The aim is to find the biaxial strain in its plane that gives GaSbTeSe2 (single layer) a minimum direct gap of 1.01 eV, within 0.01 eV. This is worked out with a series of calculations using HSE06@PBE in GPAW. For the geometry, an earlier relaxation with PBE was used. Results can be obtained for 0, +1.5, +3 and +4.5 % and nothing in between.

A first calculation at +1.5 % yields 1.20 eV.

The value is above the target, and it is not yet clear which way the setting should change. At +3 % the result is 1.13 eV.

A linear estimate from the last two runs points to about +5.6 %. The nearest setting we can use is +4.5 %, and it gives 1.01 eV.

With this result inside the tolerance, the search is complete after three runs.